# Screening crystals that contain zinc for a target minimum direct gap

To find which of 16 crystals that contain zinc has a minimum direct gap of 0.75 eV within 0.10 eV, candidates are calculated one at a time with PBE in Quantum ESPRESSO 7.5.

Earlier calculations provide the volume per atom for all candidates, shown in the table.

| candidate | structure | volume per atom (Å³) |
|---|---|---|
| HfZn4Si2GeN8 | P1 | 11.639 |
| Zn2GaInO5 | P6_3/mmc | 12.181 |
| MgZn2O3 | P6_3mc | 12.289 |
| Zn4CdS5 | I-4m2 | 21.236 |
| MgZr2ZnO6 | R3 | 11.918 |
| Cs2Zn3SN2 | P6/mmm | 30.796 |
| Mg3ZnO4 | Imm2 | 11.471 |
| ZnCd2Se3 | P3m1 | 27.693 |
| ZrZn4Si2GeN8 | P1 | 11.653 |
| Zn3Cd3Se2S4 | P3m1 | 24.159 |
| MgZn7O8 | R3m | 12.344 |
| CdZnS2 | P6_3mc | 23.052 |
| Zn3SiO5 | R3m | 11.791 |
| MgZnCd2O4 | P3m1 | 14.552 |
| Zn6Te2Se3S | P3m1 | 24.863 |
| CaZn3Te4 | Amm2 | 34.706 |

Earlier results for crystals that contain zinc show that those with a larger volume per atom mostly have a smaller minimum direct gap. This guides the choice of the next candidate. The calculation for MgZnCd2O4, the first candidate, gives 0.39 eV. Too low, so Zn3SiO5 is tried next, with a smaller volume per atom of 11.791 Å³. Its result is 1.37 eV. On a straight line through the two latest results, the target corresponds to a volume per atom near 13.538 Å³. Next is MgZn7O8, the closest of those left at 12.344 Å³. It gives 0.81 eV. This is the crystal the search was looking for, found after three runs.